The aim is to find the strain along [11-20] under uniaxial stress at which ZnCoTe2 (P-3m1) has a transverse strain of −0.586 % (tolerance 0.060 %). Calculations were run with PBEsol in GPAW 26.7.0. The available settings are limited to -1.5, -0.75, +0.75 and +1.5 %.

Run 1 is at −1.5 % and gives 0.584 %. The value so far is too high. Since a crystal that is stretched in one direction usually shrinks across it, the next run used −0.75 %, which gave 0.286 %. A straight line through the last two runs reaches the target at about +1.44 %. The nearest available setting is +1.5 %, which gives −0.549 %. This meets the target within the tolerance, and the search finished after three runs.